The aim is to find, among 8 films with (110) faces, a crystal whose net spin moment per atom is 1.81 μB to within 0.09 μB. The net spin moment per atom was computed with r2SCAN+rVV10 in the unnamed plane-wave code, one candidate at a time. All structures were taken from an earlier relaxation with PBE. Earlier calculations give the density of states near the Fermi level of every candidate. These values are collected in the table below.

| candidate | crystal structure | film | DOS within 0.2 eV of the Fermi level (states/eV per atom) |
|---|---|---|---|
| TiZn2Ni2Au(110) | P4mm | 8.4 Å | 0.577 |
| Co(110) | fcc | 6.2 Å | 0.942 |
| MnFeNi(110) | I4mm | 6.9 Å | 0.666 |
| ScTaCo2(110) | P4/mmm | 13.1 Å | 0.538 |
| Al2CoRh(110) | P4/mmm | 6.2 Å | 0.355 |
| Fe4Ni(110) | I4/m | 13.5 Å | 0.760 |
| Co2PdPt(110) | Pmmm | 8.7 Å | 0.896 |
| MnCo2Ni(110) | Pmm2 | 8.2 Å | 0.794 |

In earlier results for films with (110) faces, the density of states near the Fermi level and the net spin moment per atom mostly rise together, so that a higher density of states near the Fermi level goes with a larger net spin moment per atom. We use this to pick candidates. A first calculation for TiZn2Ni2Au(110) gives 0.05 μB. The value lies below the target. A crystal with a higher density of states near the Fermi level is therefore next: Co2PdPt(110), whose density of states near the Fermi level is 0.896 states/eV per atom. It gives 1.23 μB. This is too low, so the next candidate should have a higher density of states near the Fermi level. We chose Co(110), with a density of states near the Fermi level of 0.942 states/eV per atom, which gives 1.87 μB. This crystal satisfies the target of 1.81 μB, which ends the search.